Take Si4Ge5Sn (R3m). Which biaxial strain in the (10-10) plane gives it a volume per atom of 23.22 Å³, to within 0.03 Å³? We'll find out by running PET-OMat-S in UPET. The choices are -1.5, -1, -0.5 and 0 %. Those are the only settings we can run.

First run: 0 %. Result: 23.38 Å³. Our value is too high. Because stretching a crystal usually gives it more volume, the next step is -0.5 %. It gives 23.21 Å³. This one is within the tolerance. So we are finished. It took two runs. Interpolated between the runs, the setting for exactly 23.22 Å³ is about -0.471 %.